### A target minimum direct gap and where to find it among crystals of space group Pm

Which of these 15 crystals of space group Pm has a minimum direct gap of 2.3 eV, within 0.1 eV? The minimum direct gap is calculated for one candidate at a time with HSE06@PBE in GPAW. Before the calculations, each structure was relaxed with r2SCAN.

The table below gives the mean atomic mass of each candidate, which is known beforehand.

| candidate | mean atomic mass (u) |
|---|---|
| Si7PbC8 | 31.2 |
| Zn2Pb2Se3S | 101.8 |
| K2GeSnCl6 | 48.2 |
| SiGe2Sn3N8 | 45.8 |
| Zr2As3PS12 | 45.7 |
| Si5GeN8 | 23.2 |
| Ga2In2AsP3 | 67.1 |
| Al2Ga3InN6 | 38.5 |
| Si3GeSn2N8 | 36.2 |
| Zn5HgSe6 | 83.4 |
| AlGa2In3P6 | 58.1 |
| YGaIn2N4 | 55.5 |
| Zn7HgTe7Se | 101.9 |
| Mg3Zn2Cd3Te8 | 97.6 |
| ZrSnPb2O6 | 72.0 |

Earlier results for crystals of space group Pm show that those with a higher mean atomic mass mostly have a smaller minimum direct gap. We use this to choose the next candidate.

1. For YGaIn2N4, the first candidate, the calculation gives 1.7 eV.
2. The last result sits below the target. Next comes Zr2As3PS12, with its lower mean atomic mass of 45.7 u, and it gives 2.3 eV.

That fits the target of 2.3 eV. The crystal is found after two runs.